Of 10 crystals of space group I-4m2, which reaches a longitudinal speed of sound of 4.551 km/s (tolerance 0.100 km/s)? Each candidate is calculated in turn with PET-OMat-S in UPET. The mean atomic mass is already known for each candidate:

| candidate | mean atomic mass (u) |
|---|---|
| GaIn2P3 | 65.38 |
| AlIn2N3 | 49.77 |
| AlB2AsP2 | 30.91 |
| GaB2SbAs2 | 60.49 |
| ZrMnCrOs | 97.10 |
| LaEuVPO8 | 41.73 |
| Ga2TlP3 | 72.79 |
| In5As4N | 88.78 |
| Ga2InAs3 | 79.84 |
| AlGa2PN2 | 37.57 |

Guide for the search: in crystals of space group I-4m2, earlier results pair a higher mean atomic mass mostly with a lower longitudinal speed of sound.

1. The first candidate, AlIn2N3, gives 6.278 km/s.
2. Since the value is above the target, Ga2InAs3 follows, with its higher mean atomic mass of 79.84 u. It gives 4.330 km/s.
3. A straight line through the last two results puts the target at a mean atomic mass of about 76.43 u. Nearest among those left: Ga2TlP3 (72.79 u), giving 4.587 km/s.

That matches the target within tolerance. The search ends with this crystal.